Control of mean nearest-neighbour distance in Nb2CN (Imm2) by thickness of a film with (100) faces

At which thickness of a film with (100) faces does the mean nearest-neighbour distance of Nb2CN (Imm2) come to 2.1232 Å, within 0.0030 Å? This question is addressed by PBEsol calculations performed with Quantum ESPRESSO. The search is restricted to the discrete settings 4.5, 6, 7.4 and 8.9 Å.

At 4.5 Å, the first run returns 2.0864 Å. Because the first run, performed at the limiting setting, fell short of the target, the search is confined to one side, and 6 Å is evaluated next, yielding 2.0998 Å. Although the last step approached the target, it fell short, so a run further on, at 7.4 Å, is made. This yields 2.1251 Å. The target is reproduced within the tolerance, and the search terminates at this point.